Setting the in-plane stress of Ta6NbC7 (Immm) by biaxial strain in the (010) plane

Objective: find the biaxial strain in the (010) plane at which the in-plane stress of Ta6NbC7 (Immm) reaches -19.9 GPa, within 2.0 GPa. Method: PBEsol calculations in the unnamed code. Runs are available only at the following settings: -2, -1, +1 and +2 %.

Run 1 at +2 %: 15.5 GPa. Status: too high. Because more stretching needs more tensile stress, the search moves to +1 %, which yields 8.3 GPa.

From a straight line through the two latest results, the target falls at roughly -2.9 %. The closest available setting is -2 %. It yields -20.1 GPa. This is within tolerance of the target, and the search ends.

All runs described above are listed below in the order in which they were made.

\begin{tabular}{lr}
\hline
strain (\%) & in-plane stress (GPa) \\
\hline
2 & 15.5 \\
1 & 8.3 \\
-2 & -20.1 \\
\hline
\end{tabular}